At which shear strain between [11-20] and [1-100] does the band gap of RbLuSe2 (R-3m) come to 1.82 eV, within 0.01 eV? The following runs with LDA (VWN) in FLEUR settle this. The geometries used here come from an earlier relaxation with PBE. In this workflow the setting can take the values 0, +2.25, +4.5 and +6.75 % and nothing in between.

A first run at +4.5 % yields 1.69 eV. Since the result is too low and a single point says nothing about the direction, we add a run at 0 %, which gives 1.82 eV. That is close enough to 1.82 eV to fall within the tolerance, and the search stops after two runs.